Volume per atom of Al3GaAs3P (Cm) as a function of strain along [010] under uniaxial stress

This memo describes a search for the strain along [010] under uniaxial stress at which Al3GaAs3P (Cm) has a volume per atom of 22.06 Å³, with a tolerance of 0.01 Å³. The calculations use GFN1-xTB in tblite. Calculations are available only at the following settings: -0.8, 0, +0.8 and +1.6 %.

At 0 %, the initial run gives 21.99 Å³. At this stage the result is too low. It is known that stretching a crystal usually gives it more volume. The search therefore moves to +0.8 %, where the value is 22.06 Å³. The result is close enough to the target, and the search stops after two runs.